Which of 13 crystals that contain copper has an elastic constant C12 of 35 GPa, within 3 GPa? The elastic constant C12 is calculated with PET-MAD-S 1.6 in UPET, one candidate at a time.

We start from earlier calculations of the formation energy. The table gives it for every candidate.

| candidate | structure | formation energy (eV/atom) |
|---|---|---|
| AlCuAgPd | F-43m | -0.31 |
| MgCu2PbTe4 | I-4 | -0.37 |
| MgCuP | P4/nmm | -0.50 |
| Cu3AsS4 | I-42m | -0.31 |
| RbCu4Te3 | P4/mmm | -0.31 |
| MgCu2SnTe4 | I-4 | -0.40 |
| AlCu2Ag | P3m1 | -0.06 |
| Mg2Cu2AsP | P-6m2 | -0.39 |
| Ca2Cu2AsP | P-6m2 | -0.97 |
| Cu4AuSn | F-43m | 0.04 |
| Cu3AgGe4P4S4 | R3m | -0.26 |
| InCuSe2 | P3m1 | -0.49 |
| CuAuPd2Sn | P3m1 | -0.11 |

For crystals that contain copper, formation energy and elastic constant C12 mostly rise together in earlier results. A higher formation energy thus points to a higher elastic constant C12. This rule is limited to crystals that contain copper.

The first candidate is MgCu2SnTe4. Its elastic constant C12 comes out at 39 GPa. The result is above the target, so we pick a crystal with a lower formation energy. This is InCuSe2, with -0.49 eV/atom. It yields 48 GPa. The result for InCuSe2 moved away from the target, against the rule of thumb. So the formation energy is not all that counts. The search continues. Since the result is too high, the next choice is MgCuP, with a lower formation energy of -0.50 eV/atom. The calculation gives 34 GPa. This crystal meets the target. No further candidates are needed.